# Which value of the share of Sc replaced by Al gives ScNi (CsCl type) the required mean nearest-neighbour distance

We want the share of Sc replaced by Al that brings the mean nearest-neighbour distance of ScNi (CsCl type) to 2.577 Å, with a tolerance of 0.010 Å. To find it, we run calculations with PET-OMAD-S in UPET 0.3.1 at several settings. The available settings are limited to 0, 33.3, 66.7 and 100 %.

As a starting point we take 66.7 %, which gives 2.496 Å. The value is below the target, but a single run does not show the direction. A second run at 0 % gives 2.703 Å. A straight line through the last two runs reaches the target at about 41 %. The nearest available setting is 33.3 %, and it gives 2.580 Å. So 33.3 % is our answer, with 2.580 Å. We reached it in three runs.

All of the runs so far are collected in the following table, listed in the order they were made.

```
share replaced (%)  mean nearest-neighbour distance (Å)
66.7                                              2.496
0                                                 2.703
33.3                                              2.580
```